We search 8 crystals that contain oxygen for a density of 6.6 g/cm³, within 0.3 g/cm³, calculating one candidate at a time with PBE in the unnamed plane-wave code. For all candidates, the mean atomic mass is known in advance:

| candidate | mean atomic mass (u) |
|---|---|
| Zn7O (P3m1) | 59.21 |
| Hf4O3 (P-3m1) | 108.85 |
| ZnGeO2 (R-3m) | 42.50 |
| Ta2SiO3 (P6mm) | 73.00 |
| La2Zr2O (P4/mmm) | 95.25 |
| HfO2 (P6/mmm) | 70.16 |
| SrTiO (P4/mmm) | 50.50 |
| Y2SiO (P6/mmm) | 55.47 |

The choice is guided by earlier results for crystals that contain oxygen, in which a higher mean atomic mass mostly coincides with a higher density.

For the first candidate, Ta2SiO3, the density comes out as 8.3 g/cm³. This is too high, so a crystal with a lower mean atomic mass is next: Zn7O, with a mean atomic mass of 59.21 u. It gives 6.6 g/cm³. This result lies within the tolerance, so this crystal is the one looked for.